Which thickness of a film with (10-10) faces brings the work function of LiC6 (P6/mmm) to 5.561 eV, within 0.004 eV? Calculations with PBEsol, carried out in Quantum ESPRESSO, settle this. Calculations can be run only at the settings 3.7, 7.5, 11.2 and 14.9 Å.

A first calculation at 3.7 Å gives 6.238 eV. The opening run sat at one end of the range of settings. Its value is too high. This leaves only the settings on one side. The search continues with 11.2 Å, which yields 5.560 eV. This lies within the tolerance. The search ends here.